Screening crystals of space group C2/m for a target transverse speed of sound

The question is which of 10 crystals of space group C2/m has a transverse speed of sound of 2.63 km/s, within 0.05 km/s. We calculate the transverse speed of sound with PET-MAD-S 1.6 in UPET, one candidate at a time.

For each candidate, the mean nearest-neighbour distance is known from previous calculations, as listed below.

```
candidate   mean nearest-neighbour distance (Å)
HfMo2N3                                   2.184
Hf3P4                                     2.568
Zr4TiC5                                   2.292
ReGe2                                     2.548
Zr4Hf3N7                                  2.260
Al2CuRh                                   2.556
Mg6Te4SeS                                 2.775
W6Mo                                      2.741
Sn6Te2SeS3                                2.879
Hf2Ti3NbN6                                2.168
```

Within crystals of space group C2/m, earlier results link a larger mean nearest-neighbour distance to a lower transverse speed of sound in most cases. This relation shapes the choice of candidates.

The search begins with HfMo2N3, with a transverse speed of sound of 3.96 km/s.

Too high. We therefore moved to a larger mean nearest-neighbour distance and took Hf3P4, with 2.568 Å. It yields 2.94 km/s.

The last two results define a straight line that reaches the target at a mean nearest-neighbour distance of about 2.685 Å. Among those left, W6Mo is closest (2.741 Å), and its result is 2.60 km/s.

This is within the tolerance, so this crystal is the one sought.